The aim is a band gap of 2.64 eV (tolerance 0.02 eV) for Mg2TiSn3O10 (Cm), to be reached by varying the biaxial strain in the (001) plane. Calculations use LDA in GPAW. The accessible settings are restricted to 0, +0.75, +1.5 and +2.25 %.

The search begins at 0 %, with a result of 2.75 eV. The first run used a setting at one end of the available range and gave a value above the target, so only settings on one side remain. The next run, at +1.5 %, gives 2.53 eV.

Drawing a straight line through the last two results points to about +0.75 %. The run at +0.75 %, closest to this, gives 2.64 eV. This value falls inside the tolerance, which concludes the search.